Target: a volume per atom of 28.18 Å³, tolerance 0.90 Å³, among 10 crystals of space group I-4m2. The calculations use MACE-MPA-0 in MACE and treat one candidate at a time.

The mean atomic mass of each candidate, known beforehand, appears below.

| candidate | mean atomic mass (u) |
|---|---|
| Ga2GeTe4 | 103.21 |
| SrTiNiAs2 | 68.80 |
| SnBi2Te4 | 149.58 |
| GeBiSbS4 | 75.94 |
| GaPbBiTe4 | 142.33 |
| Li2NiAuO4 | 41.69 |
| PbBiSbTe4 | 149.76 |
| CrCd2MoO8 | 41.73 |
| Al2InAs3 | 65.59 |
| Ga2InB2P5 | 43.08 |

Among crystals of space group I-4m2, earlier results show that a higher mean atomic mass mostly goes with a larger volume per atom. This guides the choice.

For GeBiSbS4, the first candidate, the calculation gives 24.10 Å³. The result falls short of the target. We move to a higher mean atomic mass and pick Ga2GeTe4 (103.21 u), which gives 28.12 Å³. That is within the tolerance, so this crystal is the one sought. The search stops here.